At which strain along [100] under uniaxial stress does the volume per atom of TaW3Si8 (C2/m) come to 14.204 Å³, within 0.010 Å³? We run PBE calculations in VASP 6.6.1 to find out. We restrict the search to 0, +1, +2 and +3 %, since the setup allows runs at these settings only.

At 0 %, the first calculation yields 13.934 Å³. The current value is too low, and stretching a crystal usually gives it more volume. The next run therefore uses +2 % and returns 14.114 Å³. Drawing a straight line through the last two results, we expect the target at about +3.0 %. The closest setting we can use is +3 %, which gives 14.207 Å³. This lies within the tolerance, and the search closes after three runs.